The task is to find, among 10 bismuth-doped crystals, one with a substitution energy of 7.7 eV, within 0.3 eV. Candidates are calculated one after another with SevenNet-l3i5 in SevenNet 0.13.0.

From earlier calculations we already know the change in volume per atom of every candidate, as the following table shows.

```
candidate   crystal structure                      defect  change in volume (%)
CaLa2SnO6                 R-3  Bi-doped, cell of 40 atoms                   3.4
TaMoCN                   P3m1  Bi-doped, cell of 32 atoms                   3.0
TaNb2C3                  P2/m  Bi-doped, cell of 24 atoms                   3.6
Sr3ZrTi2O9              P-3m1  Bi-doped, cell of 45 atoms                   3.9
Si4SnC5                  P3m1  Bi-doped, cell of 40 atoms                   1.2
GeSn                     P3m1  Bi-doped, cell of 24 atoms                   2.9
Ga2SbAs                  Pmm2  Bi-doped, cell of 24 atoms                   2.8
Si3GePb3C5               P3m1  Bi-doped, cell of 36 atoms                   0.2
Ag2GeS3                Cmc2_1  Bi-doped, cell of 36 atoms                   2.5
Si9Ge                     R3m  Bi-doped, cell of 40 atoms                   1.8
```

Among bismuth-doped crystals, a larger change in volume per atom has mostly gone with a higher substitution energy in earlier results. This guides which candidate to try next. Bi-doped TaMoCN is the first candidate. Its result is 5.6 eV. The result is too low. Going to a larger change in volume per atom leads us to Bi-doped Sr3ZrTi2O9 (change in volume per atom 3.9 %), with a result of 7.6 eV. That is within the tolerance, so the search ends with this crystal.